We determine the biaxial strain in the (001) plane at which the volume per atom of TaWMo3 (Cm) reaches 15.488 Å³ within 0.020 Å³, using PBEsol calculations in VASP. Calculations are available only at the following settings: -3.6, -2.4, -1.2 and 0 %.

An initial run at 0 % gives 15.823 Å³.

The current value is too high. Since stretching a crystal usually gives it more volume, the next run uses −2.4 % and gives 15.478 Å³.

This meets the target of 15.488 Å³ within tolerance, and the search stops.